The biaxial strain in the (110) plane required for a chosen in-plane stress in Ba2TiNbO6 (P4/mmm)

Question: at which biaxial strain in the (110) plane does the in-plane stress of Ba2TiNbO6 (P4/mmm) reach -5.8 GPa, within 0.9 GPa? We answer it with calculations using LDA in SIESTA. The available settings are -2, -1, +1 and +2 %. There are no runs at any other setting.

The first calculation, at +1 %, yields 3.7 GPa.
The value so far is too high. Since more stretching needs more tensile stress, the next setting to try is -2 %, on the side that this points to. It gives -8.4 GPa.
Draw a straight line through the last two points: it hits the target near -1.4 %. We take -1 %, the closest setting, and get -4.0 GPa.
The search ends without a match. The target of -5.8 GPa falls between the results for -2 % and -1 %, which are neighbours, but both miss the tolerance. -1 % comes closest with -4.0 GPa. Interpolating linearly gives about -1.4 % for the target.